Problem: at which strain along [001] under uniaxial stress does the transverse strain of Cs2InAgF6 (Fm-3m) reach 0.556 %, within 0.100 %? Calculations with PBEsol in GPAW 26.7.0 answer this. Only the following settings are available for calculation: -3, -1.5, +1.5 and +3 %.

A first calculation at +3 % returns -0.935 %.

The last result is too low, and a crystal that is stretched in one direction usually shrinks across it. Accordingly, -1.5 % is tried next. It yields 0.580 %.

The tolerance is met, so no further run is needed.

The interpolated setting for exactly 0.556 % is about -1.43 %.